The mean nearest-neighbour distance of Hf2S (P6_3/mmc) as the pressure is varied

The aim was a mean nearest-neighbour distance of 2.59 Å for Hf2S (P6_3/mmc), within 0.01 Å, by varying the pressure. Calculations used PBE in VASP. Only 0, 4, 8 and 12 GPa are available as settings for the runs.

A first calculation at 0 GPa yields 2.63 Å. The current result is too high. Because pressure usually brings the atoms closer together, the search moved to 8 GPa, which gave 2.59 Å. The result is close enough to 2.59 Å, so no further runs were needed.